Problem: which of 8 crystals of space group Pmm2 that contain selenium has a Young's modulus of 40 GPa, within 2 GPa? The Young's modulus is calculated with PBEsol in Quantum ESPRESSO, one candidate at a time. Earlier calculations give the following values of formation energy for the candidates.

```
candidate,formation energy (eV/atom)
Cd4Te3Se,-0.407
Zn4TeSeS2,-0.637
MgMnTeSe,-0.525
CdHgTeSe,-0.294
Zn4TeSe2S,-0.612
Zn4Te3Se,-0.445
MgZn5Se6,-0.748
BeCdSeS,-0.690
```

For crystals of space group Pmm2 that contain selenium, earlier results suggest that a higher formation energy mostly comes with a lower Young's modulus. The candidates are picked with this in mind. First comes MgZn5Se6. Its Young's modulus is 67 GPa. Above the target: a higher formation energy is needed, and Zn4Te3Se, at −0.445 eV/atom, gives 65 GPa. To bring the value down, CdHgTeSe is taken next, since its formation energy is higher (−0.294 eV/atom). The result is 37 GPa. Since the value is too low, the search moves to a lower formation energy. The choice is Cd4Te3Se (−0.407 eV/atom), which gives 39 GPa. Here the crystal meets the target of 40 GPa, and no further candidates need checking.